This section identifies which of 9 crystals that contain germanium has a formation energy of 0.404 eV/atom, within 0.040 eV/atom. The formation energy is calculated for one candidate at a time with PBEsol in SIESTA.

Each candidate's volume per atom has been determined in earlier calculations. The values are as follows.

```
candidate    structure  volume per atom (Å³)
HfTiSiGe            Pm                16.319
Sr6GeSnO2       P4/mmm                25.823
Si2Ge3Sn3         P3m1                26.754
Ge2Sb2Te4Se         Cm                29.324
Si5GeSb8            Pm                32.264
Pt4Si3Ge           R3m                15.111
Ni2PdPtGe4          Pm                14.723
In2CdGeBi4       I-42m                36.667
ScGeBiTe4        I-4m2                30.847
```

Earlier results for crystals that contain germanium show that those with a larger volume per atom mostly have a higher formation energy. This trend guides the choice of candidates.

The first candidate is HfTiSiGe, with a formation energy of −0.763 eV/atom. The value lies below the target. The search therefore moves to Si5GeSb8, with a larger volume per atom of 32.264 Å³, and obtains 0.391 eV/atom. With its result inside the tolerance, this crystal is the one sought, and no further candidates are examined.